### Selecting among point defects in crystals that contain arsenic a crystal with a prescribed change in volume per atom

Among 10 point defects in crystals that contain arsenic, one is sought whose change in volume per atom equals 2.1 % within 0.2 %. The candidates are calculated one after the other with GFN1-xTB in tblite.

Earlier calculations give the following values of distance to the site's neighbours for the candidates.

```
candidate  crystal structure                      defect  mean distance to neighbours (Å)
AlGaAsP                 Pmm2                      25% Zn                            2.502
In5As2P3                Imm2                      20% Zn                            2.529
Al3Ga2As5                R3m  Ge-doped, cell of 30 atoms                            2.540
GaAl3As4               P-43m  Zn-doped, cell of 32 atoms                            2.527
Al3AsP2                 C222  Cd-doped, cell of 24 atoms                            2.769
Al5GaAs6                Pmm2   S-doped, cell of 48 atoms                            2.462
Ga6SbAs5                P31m  Be-doped, cell of 36 atoms                            2.355
Al2GaAs2P                 Cm                    16.7% Te                            2.647
Ga3InAs4                Amm2  Zn-doped, cell of 32 atoms                            2.507
AlGa3AsP3               Amm2  Pb-doped, cell of 32 atoms                            2.765
```

The choice is guided by earlier results for point defects in crystals that contain arsenic: where the distance to the site's neighbours is larger, the change in volume per atom is mostly larger as well. Starting with Be-doped Ga6SbAs5, the calculated change in volume per atom is -3.0 %. To raise the result, the search moves to a larger distance to the site's neighbours: Al2GaAs2P with 16.7% Te, with 2.647 Å, gives 2.5 %. To lower the result, the search moves to a smaller distance to the site's neighbours: Ge-doped Al3Ga2As5, with 2.540 Å, gives 1.6 %. Since the required distance to the site's neighbours should lie between 2.540 Å and 2.647 Å, as the results and the guiding rule indicate, and since no untried candidate has a distance to the site's neighbours in that interval, the search closes without a result. The closest value found was Al2GaAs2P with 16.7% Te's, 2.5 %.